Search over pressure for CrAgSeS (R3m): the volume per atom should come to 19.6 Å³ within 0.1 Å³. Calculations: PBE, VASP 6.6.1. The available settings are 0, 1.5, 3 and 6 GPa, and no runs can be made at other values.

First run at 0 GPa: 19.9 Å³. The last result is too high, and pressure lowers the volume per atom. The next run therefore uses 3 GPa and gives 19.2 Å³. On a straight line through the last two runs, the target falls at about 1.3 GPa. The run at 1.5 GPa, closest to that, gives 19.5 Å³. This meets the target within the tolerance, and no further runs are needed.